Among 12 sheets that contain bismuth, I look for an ionisation energy of 6.5 eV within 0.1 eV. Each candidate is calculated in turn with r2SCAN in VASP. All structures were relaxed with PBE prior to the calculations reported here. The table gives the band gap of every candidate, as obtained in earlier calculations.

```
candidate  band gap (eV)
InGeBiSe4            0.9
GaBiTe2Se            1.2
Bi4Te3S3             0.7
Bi2Te2S              1.2
LaBiS2O              1.2
BiSbI6               2.6
Bi4TeS5              1.3
Bi2Se3               1.2
Bi2Te3               1.3
GaGeBiSe4            0.7
Bi2S3                1.4
InBiTe2Se            0.7
```

For sheets that contain bismuth, earlier results indicate that the ionisation energy is mostly higher where the band gap is larger. This guides my choice. A first calculation for Bi2Se3 yields 6.3 eV. Too low. A crystal with a larger band gap comes next, namely Bi2S3 at 1.4 eV, which gives 6.7 eV. Since the value is too high, the next candidate should have a smaller band gap. I take Bi4TeS5 (1.3 eV), which yields 6.5 eV. This crystal matches the target of 6.5 eV within the tolerance, so it is the one I was looking for. The search took three runs.